Worked exercise: finding the pressure that gives ZnSnO2 (Pm) a chosen density

The density of ZnSnO2 (Pm) depends on the pressure. We look for the pressure at which it equals 7.03 g/cm³, within 0.05 g/cm³. All runs use MACE-MPA-0 in MACE. The allowed settings are 0, 4, 8 and 16 GPa, and no others.

A first calculation at 0 GPa yields 5.97 g/cm³. We have a value that is too low. It is known that pressure raises the density. That points the search toward 8 GPa. With 8 GPa we obtain 6.57 g/cm³. From the last two points, a straight line predicts the target at roughly 14.1 GPa. We choose 16 GPa, which is closest. The result is 7.03 g/cm³. This lies within the tolerance, so we are done.